**How the density of states near the Fermi level of WMo (Cmme) responds to thickness of a film with (110) faces**

The aim is to find the thickness of a film with (110) faces at which the density of states near the Fermi level of WMo (Cmme) reaches 0.917 states/eV per atom, within 0.010 states/eV per atom. Calculations with PBEsol in GPAW answer this. Only the settings 5.1, 6.4, 7.7 and 9 Å were available for the runs.

We begin at 5.1 Å. The result is 1.048 states/eV per atom. Since the first setting lies at one end of the range, a result that is too high leaves only one side open. The search moves to 6.4 Å. This run gives 1.047 states/eV per atom. The direction was right, but the step was too small. A run at 9 Å goes further and yields 0.820 states/eV per atom. The target lies between the results at 6.4 Å and 9 Å. The next run is at 7.7 Å, between them. It gives 0.920 states/eV per atom. This value meets the target of 0.917 states/eV per atom within the tolerance. The search is complete.